We searched for the biaxial strain in the (001) plane that brings the strain normal to the plane of SiGe2SnO8 (P2/m) to 0.5 % within 0.1 %, using MACE-MPA-0 in MACE. Runs are available only at -1, -0.5, +0.5 and +1 %.

Starting at -1 %, we obtain 1.1 %.

Because a crystal that is stretched in a plane usually gets thinner across it, a result that is too high points to -0.5 %. That run gives 0.5 %. The result is within tolerance, which ends the search after two runs.